**Finding the share of Zn replaced by Mg that gives Zn4Cd4Te5Se3 (Pm) a chosen effective hole mass**

Our goal: tune the share of Zn replaced by Mg until the effective hole mass of Zn4Cd4Te5Se3 (Pm) comes to 0.409 mₑ, to within 0.008 mₑ. Each run is an r2SCAN calculation done in VASP. The settings we can run are 0, 25, 50, 75 and 100 %, and those are the only ones available to us.

A first run at 0 % gives 0.246 mₑ. Starting at the edge of the available settings gave a value below what we want. Nothing lies past that edge, so the search can only continue inward, with 50 %. That run gives 0.311 mₑ. The last step helped but didn't go far enough. At 75 %, further along, we get 0.386 mₑ. We moved in the right direction but fell short. The next run is further on, at 100 %, and gives 0.413 mₑ. This is close enough to 0.409 mₑ, and we can stop after four runs. Between the runs, we can interpolate: exactly 0.409 mₑ would come at about 96.3 %.